### Tuning the effective hole mass of LiNbZnO4 (P4_122) by changing the strain along [001] under uniaxial stress

We searched for the strain along [001] under uniaxial stress at which LiNbZnO4 (P4_122) had an effective hole mass of 2.39 mₑ, allowing a deviation of 0.01 mₑ. All runs used PBEsol in VASP. We restricted ourselves to -0.8, 0, +0.8 and +1.6 %, because no calculations could be carried out at any other setting.

The first run, at 0 %, gave 2.42 mₑ. That was too high. To learn which way the value changed, we ran a second calculation at +1.6 %, which gave 2.55 mₑ. The change went against us, so we tried −0.8 % on the opposite side. It gave 2.38 mₑ. Since this was close enough to the target of 2.39 mₑ, no further runs were needed. For reference, interpolation between the runs suggested that exactly 2.39 mₑ lay at about −0.600 %.